# Matching a target transverse speed of sound within crystals of space group Pm

This search covers 11 crystals of space group Pm. The target transverse speed of sound is 3.12 km/s, within 0.05 km/s. Candidates are calculated one after the other with PET-OMAD-S in UPET.

Table: volume per atom for each candidate, from earlier calculations.

| candidate | volume per atom (Å³) |
|---|---|
| SiGeSnN4 | 13.009 |
| PdPt3Si4 | 14.790 |
| AlSb3As3P | 23.032 |
| Hf5Pt3Si8 | 15.852 |
| Hf2Si3GeN8 | 12.548 |
| Zr3HfSi3Ge | 17.401 |
| PtIrSiGe | 15.074 |
| HfSi3GeSnN8 | 12.639 |
| ZrHf3Si4 | 16.862 |
| AlIn7Sb3As2P3 | 28.649 |
| HfSi3Ge2N8 | 11.946 |

Earlier data on crystals of space group Pm: volume per atom and transverse speed of sound mostly move in opposite directions. So a larger volume per atom points to a lower transverse speed of sound. This guides the selection. The first candidate, PdPt3Si4, gives 2.39 km/s. The result is too low. Next is a crystal with a smaller volume per atom: Hf2Si3GeN8, with 12.548 Å³. It gives 3.13 km/s. This crystal meets the target. The search is complete.